For ZnSiN2 (P3m1), the aim is to find the pressure at which the minimum direct gap comes to 0.66 eV, within 0.02 eV, using PBE calculations in GPAW. Only the settings 0, 3, 6 and 9 GPa were available for the runs.

A first run is made at 0 GPa and gives 0.61 eV.

Because the opening run already used the outermost setting and came out too low, the search could move in one direction only. The next run used 6 GPa, with the result 0.77 eV.

A straight line through the last two runs reaches the target at about 1.9 GPa. The nearest available setting is 3 GPa, and it gives 0.70 eV.

Between the neighbouring settings 0 GPa and 3 GPa, the results bracket the target of 0.66 eV without either falling inside the tolerance. The search therefore finds no suitable setting. Closest is 3 GPa, which gives 0.70 eV, and a straight line between the two results meets the target at about 1.7 GPa.